### Finding the share of Ga replaced by Al that gives Ga2PN (P4/mmm) a wanted lattice parameter a

At which share of Ga replaced by Al does Ga2PN (P4/mmm) have a lattice parameter a of 3.255 Å, within 0.006 Å? To find out, we run GAM calculations in VASP at several settings. Calculations are available only at 0, 25, 50, 75 and 100 %, so the answer has to be chosen from among these settings.

Starting at 50 %, the result is 3.326 Å.

The value is above the target, but one run alone does not show the direction, so we try 25 % next and obtain 3.330 Å.

That step went the wrong way, so the next run is at 75 %, in the opposite direction, and gives 3.272 Å.

On a straight line through the last two points, the target lies at about 90 %. The closest setting we can use is 100 %, and there the result is 3.258 Å.

With this result inside the tolerance, the search is finished.